Search of crystals that contain tantalum for a target maximum zone-centre phonon frequency without LO shift

The search covers 12 crystals that contain tantalum. Target: a maximum zone-centre phonon frequency without LO shift of 556.43 cm⁻¹, tolerance 20.00 cm⁻¹. Each candidate is calculated separately with HSE06 in the unnamed plane-wave code.

For guidance, the already known mean atomic mass of the candidates is tabulated below.

```
candidate  structure  mean atomic mass (u)
Ba2HfTaO6      Fm-3m                  73.0
TaRuGe         P-6m2                 118.2
TaCu2         P6/mmm                 102.7
Ta2Ru         I4/mmm                 154.3
BaNaTa2O6     P4/mmm                  61.8
Ta2Al3Ni    P6_3/mmc                  83.6
Ba2TaFeO6      Fm-3m                  60.7
La2TaN3O        Immm                  73.8
Ba2TaAlO6      Fm-3m                  57.9
ScTaO4        Cmc2_1                  48.3
TiTaN         P4/nmm                  80.9
TaMoSi         P-62m                 101.7
```

Earlier results for crystals that contain tantalum show that a higher mean atomic mass mostly goes with a lower maximum zone-centre phonon frequency without LO shift. This guides the choice among crystals that contain tantalum.

The search starts with TaCu2, which gives 242.36 cm⁻¹.

To raise the value, a crystal with a lower mean atomic mass is taken: BaNaTa2O6, at 61.8 u. Its result is 770.29 cm⁻¹.

A straight line through the last two results places the target at a mean atomic mass of about 78.4 u. Of the remaining candidates, TiTaN is nearest, at 80.9 u, and gives 556.49 cm⁻¹.

TiTaN meets the target with 556.49 cm⁻¹, after three runs.